# Finding the biaxial strain in its plane that gives MoTeS (single layer) the band gap I want

Which biaxial strain in its plane brings the band gap of MoTeS (single layer) to 0.847 eV, within 0.030 eV, can be answered with PBE calculations in GPAW, and that is what was done here. Runs are only possible at -2, -1, 0, +1 and +2 %, so the answer has to come from one of those settings.

The first run, at 0 %, gives 1.023 eV.

That is too high, and since a single run does not show which way to go, a second run was made at +1 %, giving 0.848 eV. That meets the target within the tolerance, so we can stop here.